The question was at which pressure the lattice parameter c of GaAs (NiAs type) would come to 6.202 Å, with a tolerance of 0.008 Å. Calculations with PBEsol in GPAW were used to answer it. Runs were limited to 0, 4, 8 and 12 GPa, and the answer was sought among these settings only.

At 0 GPa, the first calculation gave 6.362 Å. The result was too high, and it is known that pressure usually shortens the lattice parameters. The search therefore moved to 4 GPa, which gave 6.296 Å. A straight line through the last two runs reached the target at about 9.7 GPa. The nearest available setting was 8 GPa, which gave 6.241 Å. The last two runs, joined by a straight line, pointed to about 10.8 GPa. The next run was therefore made at 12 GPa, the nearest available setting, and gave 6.197 Å. That result was close enough to 6.202 Å, so the search stopped after four runs.